A crystal with a band gap of 0.7 eV, within a tolerance of 0.1 eV, is sought among 13 crystals of space group R3m. Calculations are performed one crystal at a time, with GLLB-SC in GPAW. The crystal structures used here had previously been relaxed with PBE+D3(BJ). Known values of the mean atomic mass for all candidates are given in the following table.

| candidate | mean atomic mass (u) |
|---|---|
| CaMgPCl | 33 |
| MoTeSe | 101 |
| Bi2Te2Se | 150 |
| In2SeS | 85 |
| SbAsTe2S | 97 |
| CaMgPBr | 44 |
| YInSe2S | 79 |
| MoS2 | 53 |
| W4SeS7 | 87 |
| Sb2Te2S | 106 |
| Sb2TeSe2 | 106 |
| CaMgPI | 56 |
| WS2 | 83 |

For crystals of space group R3m, earlier results indicate that the band gap is mostly smaller where the mean atomic mass is higher. The candidates are chosen on this basis.

The search begins with MoTeSe, giving 0.9 eV. As the last result is too high, Sb2Te2S, with a higher mean atomic mass (106 u), was calculated next and gave 0.7 eV. The result lies within the tolerance, and the crystal is taken as the one that was looked for.